Density as the selection criterion among crystals of three elements

The target was a density of 2.691 g/cm³, within 0.200 g/cm³, among 11 crystals of three elements. Calculations used PBEsol in VASP 6.6.1, one candidate at a time. For all candidates, the mean atomic mass was known beforehand:

| candidate | mean atomic mass (u) |
|---|---|
| Zn2TeSe (P2) | 84 |
| Ta3SnTe6 (P6_3/mcm) | 143 |
| Mo2SbS2 (P2_1/m) | 76 |
| Mg6GaCu (Amm2) | 35 |
| Si3Sn2C (I-4m2) | 56 |
| TbYAl4 (P6/mmm) | 59 |
| Fe2CoPd5 (P4/mmm) | 88 |
| Cu3AsS4 (I-42m) | 49 |
| Na6ZnGe2 (C2/m) | 39 |
| BaGeF6 (R-3m) | 40 |
| ScHfSb (P4/nmm) | 115 |

The search drew on earlier results for crystals of three elements, in which a higher mean atomic mass mostly coincided with a higher density.

The search began with Fe2CoPd5, which gave 10.836 g/cm³.

Too high. A lower mean atomic mass was sought, and Na6ZnGe2, at 39 u, gave 2.608 g/cm³.

It matched 2.691 g/cm³ within the tolerance, which identified it as the crystal looked for. The search took two runs.